Using r2SCAN in VASP, I searched 10 crystals of space group Fddd for a formation energy of -0.4478 eV/atom, within 0.0400 eV/atom, one calculation at a time. I started from earlier calculations, which provide the volume per atom of every candidate, as listed below.

| candidate | volume per atom (Å³) |
|---|---|
| ZrSi2 | 16.586 |
| Ga2Ru | 14.011 |
| Cs2TaAgS4 | 33.301 |
| TiSi2 | 13.974 |
| VPdPt | 14.290 |
| Rb2LiVS4 | 28.156 |
| K2VAgS4 | 26.250 |
| TiGe2 | 15.815 |
| K2LiVS4 | 25.894 |
| Al2Ru | 13.730 |

In earlier results for crystals of space group Fddd, a larger volume per atom is mostly paired with a lower formation energy. I used that pattern to decide which candidate to try.

First up is K2VAgS4, with a formation energy of -1.1260 eV/atom. Since the value is too low, I chose VPdPt, with a volume per atom of 14.290 Å³, which is smaller. The result is -0.4666 eV/atom. That value is what I was looking for, so the search ends with this crystal.